The question here is which of 15 crystals that contain oxygen has a maximum zone-centre phonon frequency without LO shift of 717.0 cm⁻¹, within 20.0 cm⁻¹. The maximum zone-centre phonon frequency without LO shift is calculated for one candidate at a time with r2SCAN in the unnamed code. From earlier calculations, the mean nearest-neighbour distance is available for every candidate. These values appear in the table that follows.

```
candidate,structure,mean nearest-neighbour distance (Å)
Ba2TiPbO6,P4/mmm,2.1839
YAl3O6,R3,1.9031
LuYTa2O8,C2,1.9565
VO2,P4_2/mnm,1.9098
SrHfAl2O6,R32,1.9548
ZnCdSn2O4,P4/mmm,2.3846
LiTaO3,R3c,1.9358
WSnO5,Pmc2_1,1.8445
La2MgGeO6,R-3,2.0188
WO3,P4/nmm,1.8169
HfGeO4,P-4m2,1.9310
Ba2TaBiO6,C2/m,2.1713
Si2GeSnO8,P1,1.6754
MnIn2O4,spinel,2.1144
AlGaO3,cubic perovskite,1.9613
```

The choice of the next candidate draws on earlier results for crystals that contain oxygen: there, a larger mean nearest-neighbour distance mostly accompanies a lower maximum zone-centre phonon frequency without LO shift. The first candidate is Ba2TiPbO6, with a maximum zone-centre phonon frequency without LO shift of 689.1 cm⁻¹. Since the value is too low, a crystal with a smaller mean nearest-neighbour distance is chosen next. This is MnIn2O4, with 2.1144 Å, and it gives 582.1 cm⁻¹. Against the rule of thumb, MnIn2O4 lands further from the target, which shows that mean nearest-neighbour distance alone does not decide the outcome. The search goes on. Since the value is too low, a crystal with a smaller mean nearest-neighbour distance is chosen next. This is La2MgGeO6, with 2.0188 Å, and it gives 725.4 cm⁻¹. The tolerance is satisfied, which identifies this crystal as the one the search was looking for.